# Finding the pressure that gives Al5GaAs6 (Pmm2) a target maximum zone-centre phonon frequency without LO shift

The aim is to find the pressure at which Al5GaAs6 (Pmm2) has a maximum zone-centre phonon frequency without LO shift of 377.66 cm⁻¹ to within 0.50 cm⁻¹, using PBEsol in VASP. We can carry out calculations at 0, 0.5, 1 and 2 GPa, and at no other settings.

Starting at 2 GPa, we obtain 387.68 cm⁻¹. Starting from an extreme setting gave a value above the target. That leaves only the settings on one side, and 0.5 GPa comes next, at 380.23 cm⁻¹. A straight line through the last two runs reaches the target at about −0.02 GPa. The nearest available setting is 0 GPa, which gives 377.64 cm⁻¹. That is within the tolerance of the target, so the search stops here.